We seek the biaxial strain in the (10-10) plane at which AlGa2N3 (P6_3mc) has a minimum direct gap of 2.55 eV, to within 0.01 eV. The minimum direct gap is calculated with PBEsol using VASP. Consider only -3, -2, -1 and 0 %, since runs at any other setting are not possible here.

The first run, at 0 %, gives 2.48 eV. At the outermost setting the value is too low. The remaining candidates all lie on one side, and the next is -2 %. This run gives 2.61 eV. A straight line through the last two runs reaches the target at about -1.1 %. The nearest available setting is -1 %, which gives 2.55 eV. This lies within the tolerance, and the search ends.